### Solving for the biaxial strain in the (111) plane at which AlP (zinc blende) reaches a target mean nearest-neighbour distance

The target is a mean nearest-neighbour distance of 2.3696 Å for AlP (zinc blende), within 0.0020 Å. The setting to vary is the biaxial strain in the (111) plane. Each run uses PBEsol in VASP. We can run the calculation at -2.4, -1.6, -0.8 and 0 %, and at no other setting.

The first run is at -1.6 %. It gives 2.3467 Å.

The value so far is too low. We know that stretching a crystal usually moves its atoms apart. The next setting is therefore 0 %. It gives 2.3690 Å.

The target of 2.3696 Å is met within the tolerance. The search stops here.